Target: an ionisation energy of 4.98 eV for GaAs (zinc blende), within 0.01 eV, set by thickness of a film with (110) faces. Runs use PBE in GPAW 26.7.0. Settings other than 6.1, 8.1, 10.2 and 12.2 Å are not available.

First run: 12.2 Å, with 4.93 eV. Since the first run, at an extreme setting, came out too low, only the settings on one side remain. Setting 8.1 Å follows and gives 4.98 eV. The target 4.98 eV is met within the tolerance, which ends the search after two runs.